Which of 8 crystals that contain aluminium has a maximum zone-centre phonon frequency without LO shift of 692 cm⁻¹, within 4 cm⁻¹? To answer this, RPBE calculations are run in the unnamed code on one candidate after another. The following table gives the mean atomic mass of each candidate, which is known beforehand.

\begin{tabular}{lr}
\hline
candidate & mean atomic mass (u) \\
\hline
LiAlO2 (R-3m) & 16 \\
Al2NiRu (P4/mmm) & 53 \\
TiAlIr2 (P4/mmm) & 115 \\
GaAlP2 (P3m1) & 40 \\
TiAlCu2 (P4/mmm) & 50 \\
AlAs (wurtzite) & 51 \\
GaAlAs2 (P3m1) & 62 \\
TiAlRh2 (P4/mmm) & 70 \\
\hline
\end{tabular}

The choice was guided by a trend seen in earlier results for crystals that contain aluminium, namely that a higher mean atomic mass mostly comes with a lower maximum zone-centre phonon frequency without LO shift.

Starting with TiAlCu2, the calculated maximum zone-centre phonon frequency without LO shift is 312 cm⁻¹.

The value falls short of the target, and the search therefore moves to a lower mean atomic mass. For LiAlO2, with a mean atomic mass of 16 u, the result is 695 cm⁻¹.

This value meets the target within the tolerance, so this crystal is the one being looked for.